We look for a band gap of 2.86 eV, within 0.10 eV, among 11 crystals that contain sodium. Each candidate is calculated separately. The method is HSE06, the program VASP.

The table shows the volume per atom for each candidate. These values come from earlier calculations.

```
candidate             structure  volume per atom (Å³)
Na4P3C4N                   Amm2                22.199
Na2AlGaS4                   I-4                22.841
NaGaSe2                   I-42d                26.747
Na2AlBSe4                   I-4                22.977
NaNbO3                     P4mm                12.339
Na3Sb                     Fm-3m                26.196
NaNbO3         cubic perovskite                12.139
NaAlSe2                   I-42d                26.369
NaInSe2                   I-42d                30.756
Na4InBH8Cl2O8             P-4m2                11.908
Na5Li3                    Im-3m                31.237
```

We choose the next candidate with a rule from earlier results. For crystals that contain sodium, the band gap is mostly smaller when the volume per atom is larger. Our first choice is NaAlSe2. The calculated band gap is 3.72 eV. The value is above the target. Next comes NaInSe2, whose volume per atom is larger at 30.756 Å³. The result is 2.43 eV. This lies below the target. So we move to a smaller volume per atom. NaGaSe2 has 26.747 Å³ and gives 2.85 eV. This crystal meets the target of 2.86 eV. The search ends after three runs.